Finding the pressure that gives RuMo2Si6 (P-3m1) the wanted lattice parameter a

Using PBEsol in VASP 6.6.1, we look for the pressure at which the lattice parameter a of RuMo2Si6 (P-3m1) equals 3.6427 Å to within 0.0030 Å. Keep in mind that calculations are available only at 0, 1.5, 3 and 6 GPa, so the answer has to be one of these settings.

We start at 0 GPa and obtain 3.6481 Å. So far the result is too high. Recall that pressure usually shortens the lattice parameters. Following that, we try 3 GPa next and obtain 3.6228 Å. We now know the target lies between 0 GPa and 3 GPa. Trying 1.5 GPa in that interval, we find 3.6352 Å. The search ends without a match. The neighbouring settings 0 GPa and 1.5 GPa give results on either side of 3.6427 Å, and both fall outside the tolerance. Of the two, 0 GPa comes closest, at 3.6481 Å. Interpolating linearly between them puts the target at about 0.6 GPa.